We seek the pressure at which MgO (P6_3/mmc) attains a minimum optical phonon frequency of 303.92 cm⁻¹ to within 0.50 cm⁻¹, determining it through LDA calculations in SIESTA. It should be kept in mind that the available settings are limited to 0, 4, 8, 12 and 16 GPa.

The first run, at 0 GPa, gives 294.57 cm⁻¹. A value that is too low at the very end of the range leaves only the settings on one side to be tried, and the search accordingly moved to 8 GPa, where the result was 300.45 cm⁻¹.

The last two results, joined by a straight line, point to a setting of about 12.7 GPa. The nearest one, 12 GPa, gives 302.71 cm⁻¹. On a linear estimate the target lies at about 14.1 GPa, and at 16 GPa, the nearest setting available, one obtains 304.09 cm⁻¹. This lies within the tolerance, and the search ended there.